## Target Drude plasma energy of Pt (fcc) and the corresponding biaxial strain in the (001) plane

The question is at which biaxial strain in the (001) plane the Drude plasma energy of Pt (fcc) comes to 8.918 eV, within 0.030 eV. It was answered by calculations with r2SCAN using the unnamed plane-wave code. Only the values -1.2, 0, +1.2 and +2.4 % can be sampled in the calculations.

A first run was made at -1.2 % and gave 8.995 eV. With the first run placed at the end of the range and its value found to be too high, the settings on one side were excluded. The calculation at +1.2 % followed and gave 8.822 eV. By a linear estimate, the target is reached at about -0.1 %. The run at the nearest setting, 0 %, yielded 8.870 eV. The search was concluded without success. Neighbouring settings -1.2 % and 0 % give results on either side of 8.918 eV, but outside the tolerance. A linear estimate puts the target at roughly -0.5 %, while the best available result is 8.870 eV, for 0 %.